Search over biaxial strain in the (001) plane for a target volume per atom in NbW3C2N2 (Pmm2)

The aim is to determine the biaxial strain in the (001) plane for which NbW3C2N2 (Pmm2) attains a volume per atom of 10.90 Å³, within a tolerance of 0.03 Å³. The calculations are carried out in UPET 0.3.1 with PET-OMat-S. Calculations are available only at the following settings: -2, -1, 0, +1 and +2 %.

The search begins at 0 %, where the result is 10.68 Å³.

So far the result is too low. It is known that stretching a crystal usually gives it more volume. The search therefore moves to +2 %, which yields 11.00 Å³.

The straight line defined by the last two runs meets the target at approximately +1.4 %. The next run is therefore made at +1 %, the nearest available setting, giving 10.84 Å³.

No available setting meets the tolerance. The target of 10.90 Å³ lies between the results for the neighbouring settings +1 % and +2 %, but neither is close enough. The closer of the two is +1 %, with 10.84 Å³. Linear interpolation between the two results reaches the target at about +1.4 %.